For In4BiSb3 (I4mm), the pressure is sought at which the mean nearest-neighbour distance equals 3.0230 Å to within 0.0004 Å. The calculations use MACE-MPA-0 in MACE 0.3.16. Calculations are possible at 0, 0.5, 1, 1.5 and 2 GPa and at no other settings.

A first run is made at 0 GPa. It gives 3.0242 Å. It is known that pressure usually brings the atoms closer together. With the current value too high, this points to 0.5 GPa as the next setting, which gives 3.0223 Å. No setting meets the tolerance. The target of 3.0230 Å lies between the results for 0 GPa and 0.5 GPa, which are neighbouring settings, but neither result is close enough. The closer of the two is 0.5 GPa, with 3.0223 Å. A straight line between the two results reaches the target at about 0.32 GPa.